# Search for a target electron affinity among films that contain indium

This section searches 11 films that contain indium for one whose electron affinity is 3.70 eV, within 0.04 eV. Each candidate is calculated separately with revTPSS in VASP 6.6.1. These calculations used structures relaxed in advance with r2SCAN. The table below lists the band gap of each candidate as obtained in earlier calculations.

| candidate | crystal structure | film | band gap (eV) |
|---|---|---|---|
| InI(001) | Cmcm | 11.7 Å | 1.8 |
| InSb(11-20) | wurtzite | 9.2 Å | 1.1 |
| AlGa2In2Sb5(11-20) | R3m | 4.5 Å | 1.2 |
| AlInSbP(11-20) | R3m | 6.4 Å | 0.4 |
| In3AsP2(010) | Imm2 | 18.9 Å | 0.8 |
| Sc3AlInN5(010) | Imm2 | 4.5 Å | 1.2 |
| Al2InSb2As(010) | Cm | 8.7 Å | 0.9 |
| GaIn2SbAs2(100) | Imm2 | 8.6 Å | 1.1 |
| In3As2P(100) | I-4m2 | 8.5 Å | 1.1 |
| ScAl2InN4(11-20) | P3m1 | 8.3 Å | 1.5 |
| AgInTe2(110) | I-42d | 9.1 Å | 1.2 |

In selecting candidates, use was made of the observation that films that contain indium with a larger band gap mostly have a smaller electron affinity, according to earlier results.

The first candidate is AlInSbP(11-20), with a calculated electron affinity of 4.69 eV.

Since the result is too high, GaIn2SbAs2(100) is chosen next for its larger band gap of 1.1 eV. Its calculated value is 3.81 eV.

The value exceeds the target. The next candidate therefore has a larger band gap: AlGa2In2Sb5(11-20), at 1.2 eV, which gives 3.73 eV.

Its value lies within the tolerance, and it is thus the crystal sought.